Finding the biaxial strain in the (100) plane that gives ZrPtS4 (P2/m) a set mean nearest-neighbour distance

The mean nearest-neighbour distance of ZrPtS4 (P2/m) depends on the biaxial strain in the (100) plane. We look for the setting that gives 2.4662 Å, within 0.0004 Å. Each run uses rev-vdW-DF2 in VASP. We can run the calculation only at -0.75, 0, +0.75 and +1.5 %.

Run one uses +0.75 % and yields 2.4631 Å. Our current result is too low. Because stretching a crystal usually moves its atoms apart, we choose +1.5 % next. That run gives 2.4661 Å. We are within the tolerance now, and the search stops after two runs.